### Selection of a crystal from crystals of space group C2/m by its maximum atomic spin moment

Which of 9 crystals of space group C2/m has a maximum atomic spin moment of 3.361 μB, within 0.100 μB? The maximum atomic spin moment is calculated for one candidate at a time, with PBEsol in VASP. All calculations were performed on structures previously relaxed with PBE.

For each candidate, the density of states near the Fermi level had already been calculated. These values are collected in the table below.

```
candidate,DOS within 0.2 eV of the Fermi level (states/eV per atom)
CoCu2Ag,0.918
FeNi6Os,1.159
Fe7Ni,0.880
Cr3Te4,0.350
Cr3Se4,0.339
Cr3S4,0.402
CrAl8W,0.433
Co3Pd,1.062
CoRu,1.299
```

Among crystals of space group C2/m, a higher density of states near the Fermi level has mostly been found together with a smaller maximum atomic spin moment in earlier results, and the selection was guided accordingly. First, CoRu is calculated, giving a maximum atomic spin moment of 0.962 μB. Since the value is too low, a candidate with a lower density of states near the Fermi level is chosen. Cr3S4 (0.402 states/eV per atom) gives 3.147 μB. The last value lies below the target. Moving to a lower density of states near the Fermi level, Cr3Se4 (0.339 states/eV per atom) is calculated, and 3.425 μB is obtained. The target of 3.361 μB is matched within the tolerance by this crystal, and the search was closed after three runs.